# Screening crystals of space group Cm for their band gap

This section describes a search among 12 crystals of space group Cm for a band gap of 1.289 eV, allowing 0.090 eV. Candidates are calculated one at a time with PBE in CP2K. The atomic positions and cell shapes had already been relaxed with PBEsol before the present calculations.

The known values of the mean atomic mass for all candidates are collected in the table below.

```
candidate   mean atomic mass (u)
Zn2MoSiO7                  33.34
Si3Ge3Sn2                  67.45
Mg3CdO4                    31.17
Al2InAs3                   65.59
Ti2SnPb3O9                 65.34
Ga5InN6                    45.62
CaGaTlN2                   68.44
MnCuTeSe                   81.26
WMoN2                      76.95
Ga2SiGeO7                  32.01
Cs3RbPd2C4                 74.51
Na3AuH4O4                  27.83
```

The search is guided by a trend seen in earlier results for crystals of space group Cm, namely that those with a higher mean atomic mass mostly have a smaller band gap.

We begin with WMoN2, whose band gap comes out at 0.000 eV.

Too low. Following the rule of thumb, we move to a lower mean atomic mass and calculate Ga5InN6 (45.62 u), which gives 1.279 eV.

This value lies within the tolerance of the target, so this crystal is the one we were looking for.